## Finding the biaxial strain in its plane that gives MoTeSe (single layer) a chosen electron affinity

The question here is which biaxial strain in its plane brings the electron affinity of MoTeSe (single layer) to 4.13 eV within 0.02 eV. It is answered with r2SCAN calculations in GPAW 26.7.0. At settings other than 0, +1.2, +2.4 and +3.6 %, no runs could be done.

The first run, at 0 %, gives 3.99 eV. With the first run at the limit of the range and its value too low, only the settings on the far side were left to try. +1.2 % came next and gave 4.14 eV. This meets the target within the tolerance, which ended the search.